Our question is simple to state: what biaxial strain in the (100) plane brings the band gap of HfTi3O8 (C222) to 2.742 eV, to within 0.008 eV? Calculations with LAK in VASP will tell us. The geometry of each crystal comes from an earlier relaxation with PBEsol, a separate method. Runs are available at -3, -1.5, 0, +1.5 and +3 % and at no other settings.

A first calculation at -1.5 % yields 2.813 eV.

Since the value is too high and one run gives no direction, we probe at +1.5 %. This gives 2.899 eV.

Drawing a straight line through the last two results, we expect the target near -4.0 %. We run at -3 %, the closest setting we can use, and get 2.743 eV.

That is within the tolerance, and no further runs are needed.